Matching a target band gap in WMo3O12 (Pm) through the biaxial strain in the (001) plane

Using LDA in SIESTA, I searched for the biaxial strain in the (001) plane at which WMo3O12 (Pm) has a band gap of 0.9 eV, within 0.1 eV. All calculations start from structures already relaxed with rVV10. As for the grid, it covers -2.4, -1.2, 0, +1.2 and +2.4 % and nothing in between, since no other settings could be run.

I began at 0 % and got 1.3 eV. Since the value is too high and a single point gives no direction, I tried +1.2 % next, which gives 1.5 eV. Linearly, the last two runs point to about -2.4 %. I used -2.4 %, the nearest setting, and got 0.9 eV. That matches 0.9 eV within tolerance, so the search is done.